**Screening crystals that contain gallium for a target volume per atom**

Which of 14 crystals that contain gallium has a volume per atom of 10.1 Å³, within 0.4 Å³? We calculate the volume per atom for one candidate at a time with LDA in CP2K 2026.2.

Known mean atomic mass of each candidate:

| candidate | structure | mean atomic mass (u) |
|---|---|---|
| AlGaInSb2P | C222_1 | 81.00 |
| Ga3In2As3P2 | Imm2 | 72.55 |
| GaIn4BAs3P3 | Cm | 71.46 |
| GaInPI | P4mm | 85.60 |
| NaGaTeSe | R3m | 74.82 |
| Ga2InB3As6 | P3m1 | 61.35 |
| Ga2InN3 | P-3m1 | 49.38 |
| AgGaS2 | P-4m2 | 60.43 |
| AlGa5In2As8 | Cm | 75.29 |
| AlGa2InAsP3 | Cm | 56.14 |
| AlGa3AsP3 | Cm | 50.50 |
| Al2GaBAs4 | Cm | 54.27 |
| Al2Ga5Sb4As3 | R3m | 79.60 |
| Al2GaB3Sb6 | P3m1 | 73.89 |

For crystals that contain gallium, earlier results link the two properties. Those with a higher mean atomic mass mostly have a larger volume per atom. The next candidate is chosen on this basis.

1. We start with Al2Ga5Sb4As3. It gives 25.5 Å³.
2. Above the target, so we move to a lower mean atomic mass. Ga2InN3 has 49.38 u and gives 10.3 Å³.

This is the crystal the search looked for.